Which of 12 films that contain silicon has an ionisation energy of 4.6 eV, within 0.1 eV? Runs with HSE06 in VASP 6.6.1 test one candidate at a time. The crystal structures were relaxed beforehand with PBEsol, a different method.

Earlier calculations give the band gap of each candidate. The table lists them.

```json
[
  {"candidate": "Si3SeO5(110)", "crystal structure": "–", "film": "11 Å, Se at the surface", "band gap (eV)": 3.712},
  {"candidate": "TiSiN2O(010)", "crystal structure": "Cc", "film": "11.6 Å", "band gap (eV)": 3.063},
  {"candidate": "SiO2(100)", "crystal structure": "Pna2_1", "film": "12.7 Å", "band gap (eV)": 4.029},
  {"candidate": "Mg5Si5Sb2As8(11-20)", "crystal structure": "–", "film": "10 Å, Sb at the surface", "band gap (eV)": 0.824},
  {"candidate": "CdSiCS(11-20)", "crystal structure": "P3m1", "film": "10.0 Å", "band gap (eV)": 1.675},
  {"candidate": "AlInSi2O7(001)", "crystal structure": "–", "film": "9 Å, In at the surface", "band gap (eV)": 3.532},
  {"candidate": "SiGeO4(001)", "crystal structure": "P-42_1m", "film": "5.6 Å", "band gap (eV)": 4.730},
  {"candidate": "SiGe5(100)", "crystal structure": "Imm2", "film": "8.0 Å, H-capped", "band gap (eV)": 1.907},
  {"candidate": "SnSiO4(010)", "crystal structure": "Cmmm", "film": "9.7 Å", "band gap (eV)": 2.900},
  {"candidate": "SiGe3Cl(010)", "crystal structure": "–", "film": "13 Å, H-capped, Cl at the surface", "band gap (eV)": 0.966},
  {"candidate": "TiSiC2(11-20)", "crystal structure": "R3m", "film": "4.8 Å", "band gap (eV)": 0.848},
  {"candidate": "SiGe3H(010)", "crystal structure": "–", "film": "13 Å, H-capped, H at the surface", "band gap (eV)": 1.064}
]
```

The choice uses a trend seen before in films that contain silicon. Crystals of this kind with a larger band gap mostly have a higher ionisation energy.

1. First candidate: SiGe5(100). Its ionisation energy comes out at 4.9 eV.
2. Too high. So the next candidate has a smaller band gap. This is SiGe3H(010), at 1.064 eV. Result: 4.7 eV.

It matches 4.6 eV within the tolerance. The search ends with this crystal.